Goal: find, among 9 crystals of space group R-3m, one with a transverse speed of sound of 4.149 km/s (±0.100 km/s). Each candidate is calculated in turn with MACE-MPA-0 in MACE 0.3.16. The mean nearest-neighbour distance of every candidate is already known from previous calculations:

| candidate | mean nearest-neighbour distance (Å) |
|---|---|
| KBiO2 | 2.5529 |
| NbAlC2 | 2.1938 |
| Co2Ag3 | 2.7618 |
| Eu2ZnAl3 | 2.9990 |
| Mn2CdFe4Pb | 2.6530 |
| Mo3Sb2 | 2.7286 |
| Sc2Al2InN5 | 2.1832 |
| ZnSnSe2 | 2.8015 |
| TiAl3Co3Mo | 2.5810 |

The choice uses a trend from earlier results for crystals of space group R-3m: where the mean nearest-neighbour distance is larger, the transverse speed of sound is mostly lower.

1. First candidate KBiO2, result 2.316 km/s.
2. Fell short. Next, Sc2Al2InN5, whose mean nearest-neighbour distance is smaller at 2.1832 Å, gives 4.649 km/s.
3. Linear estimate: the target sits at a mean nearest-neighbour distance near 2.2624 Å. Of the remaining candidates, NbAlC2 (2.1938 Å) is closest, giving 4.083 km/s.

So this one matches 4.149 km/s, and the search ends here.